Tuning the change in volume per atom of HgCdTe2 (P-4m2) by pressure

The aim is to find the pressure at which the change in volume per atom of HgCdTe2 (P-4m2) reaches -7.607 %, within 0.300 %. This is determined from PBEsol calculations in GPAW. The available settings are limited to 1, 2, 3 and 4 GPa.

The initial run is at 1 GPa. It gives -2.248 %. The first run used the setting at one end of the range. Its value was too high. Only settings on one side are left, so 3 GPa is next. It gives -5.982 %. The last two runs define a straight line that meets the target at about 3.9 GPa. Running at the nearest available setting, 4 GPa, gives -7.567 %. The value falls inside the tolerance, which ends the search.